# Selection from crystals of space group R-3m that contain sulfur by elastic constant C11

Which of 14 crystals of space group R-3m that contain sulfur has an elastic constant C11 of 83.33 GPa, within 2.00 GPa? To answer this, the elastic constant C11 was calculated for one candidate at a time with PET-OMAD-S in UPET 0.3.1.

Each candidate's volume per atom has been obtained in earlier calculations. The values are summarised in the following table.

| candidate | volume per atom (Å³) |
|---|---|
| SiSn3S8 | 21.60 |
| NaScS2 | 19.66 |
| Ge2TeS | 22.30 |
| BaPb3Se2S2 | 28.65 |
| KLaS2 | 28.26 |
| SrCa4S5 | 23.15 |
| Ge4TeS3 | 20.62 |
| CaPb3Se2S2 | 26.42 |
| Bi4S3 | 27.35 |
| CsBiS2 | 29.57 |
| Ta2CS | 13.44 |
| PtSn3S8 | 22.41 |
| Sn2SeS3 | 23.66 |
| VGaS2 | 16.98 |

For crystals of space group R-3m that contain sulfur, earlier results indicate that the elastic constant C11 is mostly lower where the volume per atom is larger. This relation was used to choose candidates.

To begin, Ta2CS is taken, giving an elastic constant C11 of 305.11 GPa.

As the value is above the target, BaPb3Se2S2 is chosen next for its larger volume per atom of 28.65 Å³, and it gives 80.04 GPa.

Next, KLaS2 is chosen, since its volume per atom of 28.26 Å³ lies nearest to 28.43 Å³, where a straight line through the last two results meets the target. It gives 64.26 GPa.

Contrary to the rule of thumb, the value for KLaS2 lies further from the target, which indicates that the volume per atom alone does not decide the outcome. Since the value is below the target, the next choice is CaPb3Se2S2, whose volume per atom is smaller at 26.42 Å³. The result is 83.50 GPa.

Hence this crystal is the one being looked for, and no further candidates need to be examined.